Finding the biaxial strain in the (0001) plane at which TaMoS4 (P-6m2) reaches the wanted mean nearest-neighbour distance

The task is to find the biaxial strain in the (0001) plane giving TaMoS4 (P-6m2) a mean nearest-neighbour distance of 2.458 Å, to within 0.002 Å. Runs are done with PBE+D3(BJ) in VASP 6.6.1. The available settings are limited to -1.5, 0, +1.5 and +3 %.

Run 1 at 0 % gives 2.433 Å. So far the result is too low, and stretching a crystal usually moves its atoms apart. The search therefore moves to +1.5 %, giving 2.444 Å. By a straight line through the last two points, the target lies near +3.4 %. At +3 %, the closest available, the result is 2.457 Å. That lies within tolerance of the target of 2.458 Å. The search ends after three runs.